Which of 11 crystals of space group P3m1 has a mean nearest-neighbour distance of 2.449 Å, within 0.040 Å? The mean nearest-neighbour distance is calculated with rev-vdW-DF2 in VASP, one candidate at a time. The candidates and their mean atomic masses, known in advance:

```json
[
  {"candidate": "As2PCl", "mean atomic mass (u)": 54},
  {"candidate": "Si3Ge2Pb3C4", "mean atomic mass (u)": 75},
  {"candidate": "WMo2Se6", "mean atomic mass (u)": 94},
  {"candidate": "Pt3SeS5", "mean atomic mass (u)": 92},
  {"candidate": "ScGa2BN4", "mean atomic mass (u)": 31},
  {"candidate": "Nb3MoSe6S2", "mean atomic mass (u)": 76},
  {"candidate": "NbSi3SnC3", "mean atomic mass (u)": 41},
  {"candidate": "Sn4Te7Se", "mean atomic mass (u)": 121},
  {"candidate": "HfTaSe3S", "mean atomic mass (u)": 105},
  {"candidate": "CdPb2I6", "mean atomic mass (u)": 143},
  {"candidate": "InBAsN", "mean atomic mass (u)": 54}
]
```

The candidates are crystals of space group P3m1. Earlier results for crystals of space group P3m1 indicate that a higher mean atomic mass mostly comes with a larger mean nearest-neighbour distance, and this guides which candidate is tried.

Starting with WMo2Se6, the calculated mean nearest-neighbour distance is 2.542 Å. This is too high, so a crystal with a lower mean atomic mass is next: Pt3SeS5, with 92 u. It gives 2.423 Å. This crystal is the one sought, and the search ends after two runs.